## Ta3N5 (Cmcm): adjusting biaxial strain in the (001) plane to reach a set mean nearest-neighbour distance

We looked for the biaxial strain in the (001) plane at which Ta3N5 (Cmcm) has a mean nearest-neighbour distance of 2.015 Å, to within 0.002 Å, using PET-OMat-S in UPET. Only the settings -1.6, -0.8, 0, +0.8 and +1.6 % were available for the runs.

The first run, at 0 %, gave 2.005 Å.

Because stretching a crystal usually moves its atoms apart and the last result was too low, the next setting followed directly: +0.8 %. Its run gave 2.016 Å.

It lay within the tolerance, and the search stopped there.